Using LAK in VASP 6.6.1, I calculate the band gap of 11 crystals of four elements one at a time until one reaches 2.083 eV within 0.200 eV. The crystal structures used here had been relaxed beforehand with r2SCAN.

The table below lists the mean atomic mass of each candidate, which is already known.

\begin{tabular}{lrr}
\hline
candidate & structure & mean atomic mass (u) \\
\hline
NaP3H2O9 & P-1 & 17 \\
ZrTiSn2O6 & R3m & 47 \\
ZrHfTi2N4 & I-4m2 & 53 \\
NaVMnF6 & P4\_2nm & 27 \\
Hf2WSiO8 & Pm & 58 \\
Y2AlGaN4 & P3m1 & 41 \\
InNi3Au3Sn & Pmm2 & 125 \\
ScGeBiTe4 & I-4m2 & 120 \\
Sr2MgGe2O7 & P-42\_1m & 38 \\
ZrHf2GeO8 & Cmmm & 54 \\
Al3CoNiCu & Amm2 & 44 \\
\hline
\end{tabular}

Earlier results for crystals of four elements show that those with a higher mean atomic mass mostly have a smaller value of band gap. I use this to choose the next candidate. My first run is for Al3CoNiCu, and the result is 0.000 eV. Too low, so I move to a lower mean atomic mass and pick NaP3H2O9 (17 u). The result is 6.484 eV. The straight line through the last two results crosses the target at a mean atomic mass near 35 u. The nearest candidate still open is Sr2MgGe2O7, with 38 u, and its result is 4.386 eV. That is too high, so I take a crystal with a higher mean atomic mass next: Y2AlGaN4, whose mean atomic mass is 41 u. It gives 2.135 eV. The result lies within the tolerance, so this crystal is the one sought.